**Finding a crystal with a chosen mean nearest-neighbour distance among crystals that contain niobium**

We have 17 crystals that contain niobium and want the one whose mean nearest-neighbour distance is 2.768 Å, give or take 0.030 Å. Each candidate is calculated separately with MACE-MPA-0 in MACE 0.3.16.

The mean atomic mass of each candidate, known in advance, is listed here.

\begin{tabular}{lrr}
\hline
candidate & structure & mean atomic mass (u) \\
\hline
Nb3Zn & Pmm2 & 86 \\
ZrNb3Si4 & Pmm2 & 60 \\
TaNb4As5 & C2/m & 93 \\
HfNbSnPbO6 & F-43m & 69 \\
LaY3Ta2Nb2O16 & C2 & 50 \\
TiNbV2Si8 & Pmm2 & 39 \\
TaNbC2 & P-6 & 74 \\
TiNbO4 & Imm2 & 34 \\
Ca2YNbO6 & Cc & 36 \\
NbIr3 & Cu3Au type & 167 \\
NbCrN2 & R-3m & 43 \\
TiNb2N3 & P-6m2 & 46 \\
Nb2MnFe & P4/mmm & 74 \\
HfNbNi6 & P-6m2 & 78 \\
Nb2CN & Pmm2 & 53 \\
Nb4AlC3 & P6\_3/mmc & 54 \\
NbPt3 & Cu3Au type & 170 \\
\hline
\end{tabular}

Earlier results for crystals that contain niobium show that those with a higher mean atomic mass mostly have a larger mean nearest-neighbour distance. That is a useful guide when choosing the next candidate.

Starting with HfNbSnPbO6, the result is 2.222 Å. To bring the value up, the next candidate needs a higher mean atomic mass. That is NbIr3, with 167 u, which gives 2.781 Å. So this crystal is the one, found after two runs.